Finding the strain along [001] under uniaxial stress that gives La4LuSc3Si4 (C2/m) a target mean nearest-neighbour distance

At which strain along [001] under uniaxial stress does the mean nearest-neighbour distance of La4LuSc3Si4 (C2/m) reach 2.9593 Å, within 0.0010 Å? Calculations with PBEsol in VASP answer this. Calculations are available only at the following settings: -1, -0.5, 0, +0.5 and +1 %.

The search begins at 0 %, with a result of 2.9682 Å. So far the result is too high. It is known that stretching a crystal usually moves its atoms apart. The search therefore continues with -0.5 % and obtains 2.9624 Å.

The last two runs, joined by a straight line, point to about -0.77 %. The run at -1 %, the nearest setting, gives 2.9566 Å. The search ends without a match. Settings -1 % and -0.5 % are neighbours, and their results enclose the target of 2.9593 Å, yet both miss the tolerance. Closest is -1 % at 2.9566 Å. Linear interpolation places the target near -0.77 %.